Which share of S replaced by P gives ZnS (zinc blende) a lattice parameter a of 5.3875 Å, to within 0.0003 Å? We find out by calculating with r2SCAN in VASP. Here the calculations cover 0, 6.25, 12.5 and 25 % and no other settings.

Our first try is at 25 %, and it comes out at 5.3958 Å. Starting at an end of the range, we get a value that is too high. That leaves one direction to search in. 12.5 % comes next and gives 5.3901 Å. We take a linear estimate through the last two runs: about 6.8 %. The nearest available setting, 6.25 %, gives 5.3875 Å. Close enough: the result sits within the tolerance, so the search ends here.

Here are all the runs we just went through, in the order we made them.

| share replaced (%) | a (Å) |
|---|---|
| 25 | 5.3958 |
| 12.5 | 5.3901 |
| 6.25 | 5.3875 |